# Screening crystals that contain zirconium by formation energy

Which of 15 crystals that contain zirconium has a formation energy of −0.56 eV/atom, within 0.10 eV/atom? I worked through them one at a time with PBEsol calculations in VASP 6.6.1.

From earlier calculations I already had the mean nearest-neighbour distance of each candidate:

\begin{tabular}{lrr}
\hline
candidate & structure & mean nearest-neighbour distance (Å) \\
\hline
ZrTiN & Pmn2\_1 & 2.131 \\
Sr2ZrTiO6 & P4mm & 2.077 \\
ZrV2C3 & Immm & 2.105 \\
ThZrTiO6 & Cm & 1.996 \\
CsRb2KZr2F12 & P3m1 & 2.209 \\
ZrHfSi2O8 & P-4m2 & 1.831 \\
BaZrIn6 & P4/mmm & 3.194 \\
ZrHfO4 & Pnc2 & 2.034 \\
Zr4GeBi7 & Pm & 2.991 \\
ZrHfIn2 & P2\_1/m & 2.841 \\
ZrHf6SnO16 & Amm2 & 2.039 \\
ZrSiO4 & P2/c & 1.820 \\
ZrHfSi2Se8 & C222 & 2.471 \\
ZrCu & R-3m & 2.810 \\
ZrHfSn2O8 & I-4 & 2.014 \\
\hline
\end{tabular}

I chose the next candidate using a trend from earlier results: for crystals that contain zirconium, a larger mean nearest-neighbour distance mostly means a higher formation energy. For ThZrTiO6, my first candidate, the formation energy is −3.53 eV/atom. To bring the value up, ZrHfIn2 is chosen for its larger mean nearest-neighbour distance (2.841 Å). Result: −0.15 eV/atom. Fitting a straight line to the last two results, the target should be at a mean nearest-neighbour distance of roughly 2.739 Å. The closest remaining candidate is ZrCu (2.810 Å), which gives 0.19 eV/atom. That result for ZrCu goes against the trend, so the mean nearest-neighbour distance alone doesn't decide it. I continued from this point. Since the value is too high, the next choice is CsRb2KZr2F12, whose mean nearest-neighbour distance is smaller at 2.209 Å. The result is −3.42 eV/atom. The value is too low, so ZrHfSi2Se8 is tried next for its larger mean nearest-neighbour distance of 2.471 Å. It gives −0.60 eV/atom. That does it: ZrHfSi2Se8 gives −0.60 eV/atom, close enough to −0.56 eV/atom. It took five runs.